At which share of Sn replaced by Ge does the lattice parameter b of Sn3TeSe3S2 (single layer) reach 19.97 Å, within 0.05 Å? I answer this with PBE calculations in VASP. Only the settings 0, 33.3, 66.7 and 100 % can be calculated here.

At 66.7 %, the first result is 19.41 Å.

This is below the target, and one run does not show which way to move. A second run at 0 % gives 19.99 Å.

This result is within the tolerance, which ends the search after two runs.